Goal: the share of Al replaced by In that brings the density of Al6WO12 (R-3) to 6.4 g/cm³, within 0.1 g/cm³. Each run is a calculation with r2SCAN in VASP 6.6.1. The setup allows runs at 0, 33.3, 50, 83.3 and 100 %, with no settings in between or beyond these.

I start at 33.3 %, which gives 6.0 g/cm³. That is lower than wanted. A second run at 0 %, to find the direction, gives 5.2 g/cm³. From the last two runs, a linear estimate gives 50 %. The closest setting available is 50 %, and it gives 6.4 g/cm³. With this result inside the tolerance, the search is complete after three runs.